Using GLLB-SC in GPAW, we calculate the minimum direct gap of 12 crystals that contain aluminium one at a time until one reaches 3.0 eV, within 0.1 eV. Structural relaxation had been carried out beforehand with PBEsol, and these structures were used without change.

The table below lists the mean atomic mass of each candidate, which is already known.

```
candidate,mean atomic mass (u)
AlInS3 (R3c),47.6
Al2HgTe4 (I-4),109.3
Al3InP4 (P-43m),40.0
Sc2AlN3 (C2/m),26.5
ScAlGa2N4 (P-42m),33.4
Al2Ga2SbAsP2 (Cm),56.5
Al2GaIn3As3P3 (Cm),65.5
AlGa2InS6 (R3),47.4
Ga3AlAs4 (I-42m),67.0
Al7InN8 (Cm),26.0
HfAl2PbO6 (R32),53.6
AlGa2InP4 (P-4m2),50.6
```

Earlier results give a useful pointer here: among crystals that contain aluminium, those with a higher mean atomic mass tend, in most cases, to have a smaller minimum direct gap.

The first candidate is Al2GaIn3As3P3, and its minimum direct gap comes out as 2.0 eV.

That falls short of the target, which points to a lower mean atomic mass. The next candidate is AlGa2InS6 (47.4 u), and it yields 2.3 eV.

Since the value is too low, we move to a crystal with a lower mean atomic mass, namely ScAlGa2N4 at 33.4 u. Its result is 4.6 eV.

From a linear estimate based on the last two results, the target should lie at a mean atomic mass near 43.1 u. The nearest remaining candidate, Al3InP4 at 40.0 u, gives 3.0 eV.

This crystal is therefore the one being looked for, and the search stops.